Here we look for a crystal among 14 crystals of space group P4/mmm with a shear modulus of 85.48 GPa, within 5.00 GPa, calculating the shear modulus with r2SCAN+rVV10 in the unnamed plane-wave code candidate by candidate. For each candidate, the mean nearest-neighbour distance is known from earlier calculations:

| candidate | mean nearest-neighbour distance (Å) |
|---|---|
| SrHfAl2O6 | 1.970 |
| Mg3ZnO4 | 2.096 |
| Ti2CN | 2.134 |
| MgHfAl2O6 | 1.944 |
| Cd2SeS | 2.770 |
| HfAl2PbO6 | 1.977 |
| CaHfAl2O6 | 1.958 |
| SnPbTe2 | 3.207 |
| Ca2ZrTiO6 | 2.120 |
| CdPbS2 | 2.848 |
| Mg2ZrTiO6 | 2.101 |
| ScPb2SbO6 | 2.151 |
| MnAl | 2.633 |
| ZrTiPb2O6 | 2.150 |

For crystals of space group P4/mmm, earlier results point to a simple pattern: the mean nearest-neighbour distance and the shear modulus tend to move in opposite directions. A larger mean nearest-neighbour distance mostly means a lower shear modulus, and the choice follows from that.

The first crystal calculated is ScPb2SbO6. Its shear modulus is 91.58 GPa.

To bring the value down, a crystal with a larger mean nearest-neighbour distance is needed. MnAl, with a mean nearest-neighbour distance of 2.633 Å, gives 88.77 GPa.

That is close enough to 85.48 GPa, which makes this the crystal the search was after.